Which of these 11 crystals that contain silicon has an effective electron mass of 0.58 mₑ, within 0.07 mₑ? The effective electron mass is calculated with PBEsol in Quantum ESPRESSO, one candidate at a time.

The band gap of each candidate comes from earlier calculations and is collected in the following table.

```
candidate    structure  band gap (eV)
Zr2TiSi3O12         P2          4.184
ZrSiN2F2          Fdd2          3.025
SiO2            P3_221          5.739
Si3PbC4           P3m1          0.410
ScInSiSnO7          P1          2.841
Si9Ge            I-4m2          0.406
SiCN2           Pmn2_1          1.357
ZrSiO4          I4_1/a          4.258
Mg3SiGe2N6        P31c          0.571
Ge2SiN4          I-42d          2.583
Si2CO6              C2          6.167
```

For crystals that contain silicon, earlier results point to a simple pattern: the band gap and the effective electron mass tend to rise together. A larger band gap mostly means a larger effective electron mass, and the choice follows from that.

The search starts with SiO2, which gives 0.50 mₑ. The value falls short, so the search turns to Si2CO6, whose band gap is larger at 6.167 eV. Its result is 0.54 mₑ. So this is the crystal in question, and the search stops after two runs.